Tuning the in-plane stress of FeNi2Ge (P4/mmm) by biaxial strain in the (001) plane

The aim is to find the biaxial strain in the (001) plane at which FeNi2Ge (P4/mmm) has an in-plane stress of 4.65 GPa, to within 0.50 GPa. The runs use PBE in VASP. The settings available for the runs are -2, -1, +1 and +2 %, and no others.

The search opens with a run at −2 %, which gives −5.98 GPa. Because more stretching needs more tensile stress and the current value is too low, the next setting to try is −1 %. This yields −2.82 GPa. The linear estimate from the last two runs puts the target near +1.4 %. We run at +1 %, the closest setting available, and get 2.53 GPa. From the last two runs, a linear estimate points to +1.8 %. Rounding to the nearest available setting, we run at +2 % and obtain 4.73 GPa. The result matches the target within the tolerance, so we stop here.

The runs described above are summarized below in the order they were performed.

| strain (%) | in-plane stress (GPa) |
|---|---|
| −2 | −5.98 |
| −1 | −2.82 |
| 1 | 2.53 |
| 2 | 4.73 |